The mean nearest-neighbour distance of crystals that contain indium: a targeted search

The aim is to find, among 12 crystals that contain indium, a crystal whose mean nearest-neighbour distance is 2.65 Å to within 0.03 Å. Candidates were calculated one after another using r2SCAN+D3(BJ) in GPAW.

The known mean atomic masses of the candidates are as follows.

```
candidate           mean atomic mass (u)
InAs (zinc blende)                    95
Li3In (Fm-3m)                         34
ScInTe3 (P3m1)                       109
GaInSeS (P6_3mc)                      74
AlInO3 (R3m)                          38
In2SeS (P-3m1)                        85
GaInBiAs (Pmm2)                      117
InTe (P-6m2)                         121
In3AsP2 (P3m1)                        80
InN (wurtzite)                        64
InB5P3N3 (P3m1)                       25
InCuCl4 (C2/m)                        53
```

Within crystals that contain indium, the mean atomic mass and the mean nearest-neighbour distance have mostly risen together in earlier results, those with a higher mean atomic mass having a larger mean nearest-neighbour distance. The next candidate is chosen accordingly.

The search begins with AlInO3, which gives 1.97 Å.

The next candidate is ScInTe3, selected for its higher mean atomic mass of 109 u, since the previous value was too low. Its result is 2.80 Å.

Linear estimate from the last two results: a mean atomic mass of about 96 u. The closest remaining candidate is InAs, at 95 u. It gives 2.63 Å.

This crystal meets the target within the tolerance and is the one sought.